We want the minimum direct gap of NaC (I4_1/acd) to be 3.132 eV, within 0.040 eV, and vary the thickness of a film with (110) faces to get there. The calculations use PBEsol in GPAW. The available settings are 4.8, 7.1, 9.5 and 11.9 Å. Runs at other values are not possible.

At 4.8 Å the result is 3.837 eV. First run: extreme setting, value too high. Only the settings on one side remain, so 7.1 Å comes next. Result: 3.344 eV.

The direction was right but the step too small. A run at 11.9 Å gives 3.109 eV. That is close enough to the target 3.132 eV, and the search ends after three runs.